Screening crystals of space group I4/mmm by maximum zone-centre phonon frequency without LO shift

Which of 9 crystals of space group I4/mmm has a maximum zone-centre phonon frequency without LO shift of 634.80 cm⁻¹, within 20.00 cm⁻¹? We calculate the maximum zone-centre phonon frequency without LO shift one candidate at a time with MACE-MPA-0 in MACE 0.3.16.

Earlier calculations provide the bulk modulus of each candidate, listed below.

```
candidate,bulk modulus (GPa)
TaAs2,155
Sc2TeO2,83
Ba3Au2O6,80
K5Sr2As3,18
Hf2Mo3N5,293
Hf4TaC5,306
Hf2MoSi6,153
TaNb2W2,252
SrCaSb,34
```

Earlier results for crystals of space group I4/mmm show that those with a higher bulk modulus mostly have a higher maximum zone-centre phonon frequency without LO shift, and this guides the choice.

We start with TaNb2W2, which gives 237.48 cm⁻¹.

We are below the target and move to a higher bulk modulus: Hf4TaC5, at 306 GPa, yields 638.71 cm⁻¹.

The result identifies this crystal as the one sought, which completes the search.